The lattice parameter c of FeCoSn2 (P6/mmm) is to be brought to 8.677 Å, within 0.003 Å, by adjusting the share of Co replaced by Ni. All runs use MACE-MPA-0 in MACE 0.3.16. Results can be obtained at 0, 33.3, 66.7 and 100 %. Intermediate or additional settings are not available.

Starting at 33.3 %, the value obtained is 8.703 Å. The first value lies above the target. To determine which way to proceed, a second calculation is made at 66.7 %, giving 8.724 Å. The previous step having gone the wrong way, the run at 0 %, on the opposite side, follows. It returns 8.676 Å. The target is thereby reached within the tolerance, which ends the search after a total of three runs.